# Screening crystals that contain aluminium for a set value of density

Goal: find which of 10 crystals that contain aluminium has a density of 6.185 g/cm³, within 0.200 g/cm³. Candidates are calculated one at a time with MACE-MPA-0 in MACE.

Known mean atomic masses of the candidates:

| candidate | structure | mean atomic mass (u) |
|---|---|---|
| AlIn5N6 | Cm | 57 |
| Al2O3 | Pnma | 20 |
| LaLu2AlO6 | I4/m | 61 |
| Al3GaAsP3 | R3m | 40 |
| AlInCu2O4 | R-3m | 42 |
| Al4NiHg | R-3m | 61 |
| TiAlSi | Amm2 | 34 |
| Al3As2P | Cmc2_1 | 44 |
| Al2BSb2As | Cm | 64 |
| TaAlN2 | P-6 | 59 |

The choice is guided by earlier results for crystals that contain aluminium: there, a higher mean atomic mass mostly means a higher density.

1. Starting with TaAlN2, we obtain a density of 9.141 g/cm³.
2. This is too high, so next is a crystal with a lower mean atomic mass: Al3GaAsP3, with 40 u. It gives 3.096 g/cm³.
3. Below target. The next candidate, AlIn5N6, has a higher mean atomic mass of 57 u and gives 6.287 g/cm³.

This is the crystal that was looked for, and the search ends.